For 10 crystals that contain vanadium, the question is which one reaches a density of states near the Fermi level of 0.92 states/eV per atom within 0.03 states/eV per atom. One candidate after another is calculated with PBE, using VASP 6.6.1.

For each candidate, the volume per atom is known from earlier calculations and is given here.

| candidate | structure | volume per atom (Å³) |
|---|---|---|
| Rb4VS4 | P-43m | 33.520 |
| ZrTi2TaVN5 | Imm2 | 10.278 |
| VWN2 | P6_3/mmc | 9.450 |
| MgVSO2 | P4/mmm | 13.805 |
| MgVOs2C4 | P4mm | 11.866 |
| TiVWC | R3m | 13.199 |
| ZrVSi2 | Pmc2_1 | 15.673 |
| VNi2Pb | Heusler | 14.696 |
| VSi | Amm2 | 13.207 |
| LiVS2 | P-3m1 | 15.832 |

Previous results show a trend within crystals that contain vanadium: a larger volume per atom mostly goes with a higher density of states near the Fermi level. The search uses this to choose.

Calculation begins with VWN2, which gives 0.28 states/eV per atom. A larger volume per atom is needed after this low result, and LiVS2, at 15.832 Å³, is calculated next, giving 0.94 states/eV per atom. The result matches the target of 0.92 states/eV per atom within the tolerance, so this is the crystal that was looked for.